Screening crystals of space group Cmmm for a crystal with a given formation energy

We want to find, among 15 crystals of space group Cmmm, one whose formation energy is -2.88 eV/atom to within 0.10 eV/atom. Each candidate is calculated in turn with r2SCAN in the unnamed plane-wave code.

Earlier calculations give the mean nearest-neighbour distance for every candidate, as listed in the following table.

```
candidate  mean nearest-neighbour distance (Å)
ZrHf2N                                    2.24
Mo2SiGe                                   2.53
SiGeSn2O8                                 1.86
ZrInCdNi2                                 2.59
Hf4C3O                                    2.28
ZrSiO4                                    1.85
TiNb3O8                                   1.99
AlWS4                                     2.35
NaNb2O5                                   2.08
MgIn2                                     3.04
TaSbO5                                    1.90
V5Sn                                      2.55
Ta5W                                      2.81
MgFeF4                                    1.99
TiMo3                                     2.71
```

For crystals of space group Cmmm, a larger mean nearest-neighbour distance mostly goes with a higher formation energy, as earlier results show. We use this to choose among the candidates.

Starting with NaNb2O5, we obtain -2.71 eV/atom. Being above the target, this points to a smaller mean nearest-neighbour distance, so we try TiNb3O8 at 1.99 Å. It yields -2.90 eV/atom. The result agrees with -2.88 eV/atom within the tolerance, so this is the crystal that was sought.